For ZnCoSO (P3m1), we look for the biaxial strain in the (0001) plane at which the maximum atomic spin moment comes to 2.598 μB, allowing a deviation of 0.005 μB. Each run uses PBE in CP2K. The crystal structures used here had previously been relaxed with PBEsol. Calculations are available only at the following settings: -2.4, -1.2, 0, +1.2 and +2.4 %.

A first calculation at −1.2 % returns 2.534 μB. One run cannot show whether to increase or decrease the setting, and the value is too low. At −2.4 % we obtain 2.505 μB. Next, a straight line through the two latest points suggests about +1.4 %. The nearest available choice, +1.2 %, yields 2.581 μB. Drawing a straight line through the last two points gives an estimate of about +2.0 %. We run the nearest setting, +2.4 %, and get 2.599 μB. That value lies close enough to the target of 2.598 μB, and the search stops after four runs.